Calculations with r2SCAN in GPAW 26.7.0 serve to find the pressure at which the effective hole mass of AsI3 (R-3) equals 0.85 mₑ within 0.02 mₑ. The crystal structures had been relaxed beforehand with r2SCAN+D3(BJ). No settings other than 0, 1, 2 and 4 GPa were accessible to the calculations.

Starting at 0 GPa, the result is 1.32 mₑ. The value from the first run, made at an extreme setting, exceeds the target. With the search thus confined to one side, 1 GPa follows and gives 0.90 mₑ. Continuing in the same direction, the run at 2 GPa gives 0.78 mₑ. Neither 1 GPa nor 2 GPa, adjacent among the available settings, gives a result within the tolerance, although the target of 0.85 mₑ lies between them. The better of the two is 1 GPa, with 0.90 mₑ. A straight line through both results meets the target at roughly 1.4 GPa.